Among 10 crystals of space group I4/mmm that contain antimony, we look for a density of 8.23 g/cm³, within 0.20 g/cm³. Calculations with PET-OMat-S in UPET test the candidates one after another.

The table lists the known mean atomic mass of each candidate:

```json
[
  {"candidate": "YBiSbBrO4", "mean atomic mass (u)": 70.44},
  {"candidate": "Ti2Sb", "mean atomic mass (u)": 72.50},
  {"candidate": "Nd2SbO2", "mean atomic mass (u)": 88.45},
  {"candidate": "YPt2Sb2", "mean atomic mass (u)": 144.52},
  {"candidate": "PbSb2As2O9", "mean atomic mass (u)": 53.18},
  {"candidate": "Sb2TeS2", "mean atomic mass (u)": 87.05},
  {"candidate": "EuMnSb2", "mean atomic mass (u)": 112.60},
  {"candidate": "InAg4Sn2Sb", "mean atomic mass (u)": 113.19},
  {"candidate": "SrVSb2", "mean atomic mass (u)": 95.52},
  {"candidate": "InAu4Sn2Sb", "mean atomic mass (u)": 157.73}
]
```

Among crystals of space group I4/mmm that contain antimony, a higher mean atomic mass mostly goes with a higher density. Earlier results show this. We use it to pick the next candidate.

1. First up: PbSb2As2O9, with a density of 5.68 g/cm³.
2. That is too low. So a crystal with a higher mean atomic mass comes next: Nd2SbO2, whose mean atomic mass is 88.45 u. It gives 6.64 g/cm³.
3. A straight line through the last two results puts the target at a mean atomic mass of about 146.87 u. Of those left, YPt2Sb2 comes nearest, at 144.52 u. It gives 10.34 g/cm³.
4. Next comes a linear estimate: a mean atomic mass of about 112.54 u. That points to EuMnSb2, whose mean atomic mass is 112.60 u. It gives 7.06 g/cm³.
5. By a straight line through the last two points, the target needs a mean atomic mass near 123.99 u. InAg4Sn2Sb is closest, at 113.19 u, and gives 7.60 g/cm³.

After five runs, no match has turned up. The guiding rule, together with these results, places the wanted mean atomic mass between 113.19 u and 144.52 u. No candidate left to try lies inside that window. Of all the crystals computed, InAg4Sn2Sb came nearest, with 7.60 g/cm³.